### Searching among crystals of space group Fm-3m for a target Young's modulus

Among 8 crystals of space group Fm-3m, a crystal is sought with a Young's modulus of 96.81 GPa, within a tolerance of 8.00 GPa. The Young's modulus of each candidate is calculated in turn with MACE-MPA-0, using MACE 0.3.16.

Previous calculations supply the following values of the mean nearest-neighbour distance for the candidates.

```
candidate,mean nearest-neighbour distance (Å)
SrCaTi2O6,2.1204
Ba2LaNbO6,2.2744
NaLi3,3.1511
NaNdZr2O6,2.2471
K2ZrRuO6,2.1481
Rb2SeBr6,2.8884
Sr7Ca,4.2272
NaNdTa2O6,2.1738
```

In earlier results for crystals of space group Fm-3m, the mean nearest-neighbour distance and the Young's modulus mostly move in opposite directions, those with a larger mean nearest-neighbour distance having a lower Young's modulus. This serves as a guide to the choice.

1. The first candidate is NaNdZr2O6, for which the Young's modulus comes out as 206.08 GPa.
2. This result is too high, so a crystal with a larger mean nearest-neighbour distance is taken next: NaLi3, with a mean nearest-neighbour distance of 3.1511 Å. It gives 11.73 GPa.
3. The last two results, joined by a straight line, point to a mean nearest-neighbour distance of about 2.7554 Å. This is best matched among the remaining candidates by Rb2SeBr6 (2.8884 Å), for which the value is 12.74 GPa.
4. This result is too low, so a crystal with a smaller mean nearest-neighbour distance is taken next: Ba2LaNbO6, with a mean nearest-neighbour distance of 2.2744 Å. It gives 96.85 GPa.

This identifies the crystal sought, and the search concludes after four runs.